## A screen of films that contain niobium for a chosen density of states near the Fermi level

Which of 16 films that contain niobium has a density of states near the Fermi level of 0.622 states/eV per atom, within 0.020 states/eV per atom? The density of states near the Fermi level is calculated for one candidate at a time with PBEsol in VASP 6.6.1. The mean nearest-neighbour distance of each candidate is known from earlier calculations and is listed in the following table.

| candidate | crystal structure | film | mean nearest-neighbour distance (Å) |
|---|---|---|---|
| Nb2AsP(100) | Imm2 | 8.4 Å | 2.4797 |
| Hf3Ti2Nb4(100) | – | 7 Å, Nb at the surface | 2.7570 |
| TiNbO4(100) | Cmmm | 13.2 Å | 1.9078 |
| TaNbVC3(010) | Imm2 | 8.7 Å | 2.0761 |
| TaNb2C3(001) | I4/mmm | 6.7 Å | 2.1527 |
| NbSi2(0001) | P6_422 | 13.1 Å | 2.5655 |
| HfNbC2(001) | – | 9 Å, Hf at the surface | 2.2036 |
| NbW2Mo2(010) | Fmmm | 6.7 Å | 2.6882 |
| NbVN2(100) | Imm2 | 4.3 Å | 2.0084 |
| NbReSi(10-10) | P-62m | 17.7 Å | 2.5093 |
| Nb2Mo3(100) | C2/m | 12.9 Å | 2.6321 |
| NbPd3(100) | I4/mmm | 7.8 Å | 2.6469 |
| NbCoNiSi2(100) | I-4m2 | 7.1 Å | 2.2847 |
| Nb3GaSi3As2(100) | – | 10 Å, Ga at the surface | 2.5699 |
| TaNbCN(11-20) | P3m1 | 8.9 Å | 2.1335 |
| Ti2NbWO8(001) | Immm | 3.4 Å | 1.9208 |

The choice of the next candidate follows a tendency seen in earlier results for films that contain niobium, where a larger mean nearest-neighbour distance mostly goes with a higher density of states near the Fermi level. For NbPd3(100), the first candidate, the density of states near the Fermi level comes out as 0.923 states/eV per atom. This is too high, so a crystal with a smaller mean nearest-neighbour distance comes next: NbCoNiSi2(100), whose mean nearest-neighbour distance is 2.2847 Å. It gives 0.921 states/eV per atom. Since the result is too high, the next candidate should have a smaller mean nearest-neighbour distance. We choose NbVN2(100), with 2.0084 Å, and obtain 0.838 states/eV per atom. Because this is too high, the search moves to TiNbO4(100), a crystal with a smaller mean nearest-neighbour distance of 1.9078 Å. Its result is 0.484 states/eV per atom. The last two results define a straight line that reaches the target at a mean nearest-neighbour distance of about 1.9470 Å. The nearest candidate still available is Ti2NbWO8(001), with 1.9208 Å, and its result is 0.623 states/eV per atom. The search thus ends with this crystal, which meets the target within the tolerance.